The question is which biaxial strain in the (0001) plane gives AlIn3O6 (R3) a minimum direct gap of 1.442 eV, allowing a deviation of 0.020 eV. I answer it with GPAW, at the PBE level. Only the settings -1.2, 0, +1.2 and +2.4 % are open to calculation.

The first run, at 0 %, gives 1.685 eV. Too high. To find the direction I need a second point, and at -1.2 % I obtain 1.769 eV. On a straight line through the last two runs the target lies at about +3.5 %, so I go to +2.4 %, the nearest setting on offer. It gives 1.446 eV. This is within the tolerance, so I stop here.